## Search over pressure for the band gap of Ca2OF2 (Cmmm)

Task: find the pressure at which the band gap of Ca2OF2 (Cmmm) reaches 2.96 eV, within 0.01 eV. Calculations with PBE+D3 in CP2K 2026.2. Runs are available only at 0, 1.5, 3 and 4.5 GPa.

Initial setting 0 GPa, result 2.93 eV. Result of the first run is below the target. That run already sat at the limit of the range, so the search can only move one way. 1.5 GPa gives 2.96 eV. The result is close enough to 2.96 eV. Search ends.